# Exercise: finding a wanted band gap among crystals of space group P-4m2

There are 12 candidates, all of them crystals of space group P-4m2. We want one with a band gap of 1.275 eV, accurate to 0.090 eV. The calculations use rSCAN, run in GPAW. Before these calculations, all structures had been relaxed with r2SCAN. The following table lists the mean atomic mass of each candidate, which is known beforehand.

\begin{tabular}{lr}
\hline
candidate & mean atomic mass (u) \\
\hline
In2BiAs & 128.4 \\
SiPb3 & 162.4 \\
LaNbO4 & 49.3 \\
LuNbO4 & 55.3 \\
Zn2SeS & 60.4 \\
Hf4SiGeSn2O16 & 54.5 \\
In2BiSb & 140.1 \\
AlAgSe2 & 73.2 \\
InAuSe2 & 117.4 \\
YNbO4 & 41.0 \\
Li4Ag2BiSb & 71.8 \\
ScNbO4 & 33.6 \\
\hline
\end{tabular}

For crystals of space group P-4m2, earlier results link the mean atomic mass to the band gap. A higher mean atomic mass mostly comes with a smaller band gap. The search follows this trend.

First we take In2BiSb. Its band gap is 0.000 eV. We are below the target. We therefore move to a lower mean atomic mass. The candidate InAuSe2 has 117.4 u and gives 0.000 eV. This is too low. So we choose a crystal with a lower mean atomic mass: AlAgSe2, with 73.2 u. It gives 1.268 eV. This lies within the tolerance. The search therefore stops at this crystal.